**Determination of the biaxial strain in the (001) plane at which Ba3ZrTi2O9 (P4mm) attains a target density**

Calculations with SCAN in VASP 6.6.1 were used to find the biaxial strain in the (001) plane that brings the density of Ba3ZrTi2O9 (P4mm) to 5.946 g/cm³ within 0.010 g/cm³. Calculations are available only at -2, -1, 0 and +2 %.

The initial calculation at −1 % yields 6.153 g/cm³.

It is known that stretching a crystal usually lowers its density. As the value so far is too high, the next run used 0 % and yielded 6.100 g/cm³.

Drawing a straight line through the last two points places the target at about +2.9 %. The run at +2 %, the nearest available setting, gives 5.948 g/cm³.

This meets the target within the tolerance, so the search terminates.